Calculations with PBEsol in VASP are used to find out at which share of As replaced by Sb the lattice parameter a of GaIn3As3P (Pmm2) equals 4.3270 Å, to within 0.0100 Å. Only the settings 0, 33.3, 66.7 and 100 % can be computed.

Starting at 0 %, the calculation returns 4.1879 Å. Because the first run was made at an extreme setting and came out too low, every remaining choice lies on one side of it. The workflow therefore moves to 33.3 %, and this run returns 4.2576 Å. A straight line through the last two runs reaches the target at about 66 %. The nearest available setting is 66.7 %, which gives 4.3315 Å. With this result inside the tolerance, the workflow stops, having used three runs in total.